**Locating a target electronic permittivity for Si3N4 (P6_3/m) by varying the biaxial strain in the (0001) plane**

To find the biaxial strain in the (0001) plane that brings the electronic permittivity of Si3N4 (P6_3/m) to 4.012 within 0.003, a series of r2SCAN calculations was run in the unnamed code. Structural relaxation had been carried out in advance with PBEsol. Calculations are, however, available only at -2.4, -1.2, 0, +1.2 and +2.4 %, so the answer must be drawn from these settings alone.

The first run, at -1.2 %, gives 4.002.

As the value is below the target and the direction is not yet known, a second point is taken at 0 %, giving 4.019.

Thus no available setting reproduces the target of 4.012 to within the tolerance. It lies between the values obtained for the adjacent settings -1.2 % and 0 %. The closer is 0 %, with 4.019, and interpolating in a straight line between the two gives about -0.5 %.